Which of 10 crystals that contain aluminium has a Young's modulus of 69.3 GPa, within 4.0 GPa, is examined here with PET-MAD-S 1.6 in UPET, the Young's modulus being calculated for one candidate at a time. For each candidate, the formation energy obtained in earlier calculations is given in the table below.

<table>
<tr><th>candidate</th><th>structure</th><th>formation energy (eV/atom)</th></tr>
<tr><td>Al3GaPd4</td><td>R3</td><td>−0.87</td></tr>
<tr><td>Nb6AlIn</td><td>Pm-3</td><td>−0.14</td></tr>
<tr><td>Al2Sn</td><td>CdI2 type</td><td>0.25</td></tr>
<tr><td>Al6SbAs3N2</td><td>P3m1</td><td>−0.43</td></tr>
<tr><td>AlGa3P4</td><td>P-43m</td><td>−0.57</td></tr>
<tr><td>Ti2AlPt</td><td>P3m1</td><td>−0.46</td></tr>
<tr><td>Al6As5P</td><td>Cm</td><td>−0.63</td></tr>
<tr><td>Al3B2Sb3As2</td><td>R3m</td><td>0.06</td></tr>
<tr><td>Al4SbAsP2</td><td>Cm</td><td>−0.53</td></tr>
<tr><td>ScAl4InN6</td><td>P3m1</td><td>−1.35</td></tr>
</table>

Earlier results for crystals that contain aluminium show that those with a higher formation energy mostly have a lower Young's modulus. This trend was used to guide the choice of candidates.

The search is begun with Nb6AlIn, giving 122.1 GPa.

The value is too high, and Al2Sn, having a higher formation energy of 0.25 eV/atom, is therefore examined. It gives 17.7 GPa.

From a straight line through the last two points, the target is expected near a formation energy of 0.06 eV/atom. Among those remaining, Al3B2Sb3As2 (0.06 eV/atom) is nearest, and its calculation gives 101.0 GPa.

No further crystal was identified. From the results obtained so far and the rule used to guide the search, the desired crystal is expected to have a formation energy between 0.06 eV/atom and 0.25 eV/atom, yet none of the remaining candidates falls in this interval. The closest value was found for Al3B2Sb3As2, at 101.0 GPa.